Our aim was to tune the share of Ta replaced by Hf until the lattice parameter a of TaSi3C4 (P3m1) came within 0.005 Å of 3.191 Å. All runs were done in tblite with GFN1-xTB. The calculations could be done at 0, 33.3, 66.7 and 100 % only.

We started at 100 % and got 3.246 Å. The value from the first run, at the extreme setting, was too high. With only one direction left to go, we moved on to 33.3 %. This run gave 3.163 Å.

Following a straight line through the two latest points, the target should be at roughly 56 %. At 66.7 %, the closest setting available, we get 3.193 Å. This is close enough to 3.191 Å, and we are done after three runs.